### Finding a set density of states near the Fermi level among crystals of space group P6_3/mmc that contain silver

Target: a density of states near the Fermi level of 1.050 states/eV per atom, within 0.040 states/eV per atom. Candidates: 8 crystals of space group P6_3/mmc that contain silver. Each is calculated in turn with PBEsol in FLEUR MaX-R8.1.

The table lists the mean atomic mass of all candidates, known beforehand.

| candidate | mean atomic mass (u) |
|---|---|
| TiAg3 | 92.87 |
| Ag3Au | 130.15 |
| SmAgO2 | 72.56 |
| EuAgSb | 127.20 |
| AgAu2 | 167.27 |
| Ag3As | 99.63 |
| Zr2AgC | 75.58 |
| Ag | 107.87 |

For crystals of space group P6_3/mmc that contain silver, earlier results indicate that the density of states near the Fermi level is mostly lower where the mean atomic mass is higher. The search uses this to decide which candidate to try. Run 1 is SmAgO2. Its density of states near the Fermi level comes out as 1.258 states/eV per atom. Above the target. A higher mean atomic mass is needed, so TiAg3 comes next, with 92.87 u. Its result is 1.065 states/eV per atom. This is the one that was looked for, with the target of 1.050 states/eV per atom met.